We want the thickness of a film with (11-20) faces at which the mean nearest-neighbour distance of ThAl2 (P6/mmm) reaches 2.796 Å, within 0.001 Å, and we find it with PBEsol calculations in the unnamed plane-wave code. Here the calculations cover 4.4, 6.6, 8.8 and 11 Å and no other settings.

Running first at 8.8 Å, we get 2.793 Å. We're below the target, but with a single run we can't tell which direction helps. So we run at 4.4 Å and get 2.814 Å. The target falls between what we get at 4.4 Å and at 8.8 Å. We try 6.6 Å, in between, and it gives 2.796 Å. Close enough: the result sits within the tolerance, so the search ends here.

Here are all the runs we just went through, in the order we made them.

```json
[
  {"thickness (Å)": 8.8, "mean nearest-neighbour distance (Å)": 2.793},
  {"thickness (Å)": 4.4, "mean nearest-neighbour distance (Å)": 2.814},
  {"thickness (Å)": 6.6, "mean nearest-neighbour distance (Å)": 2.796}
]
```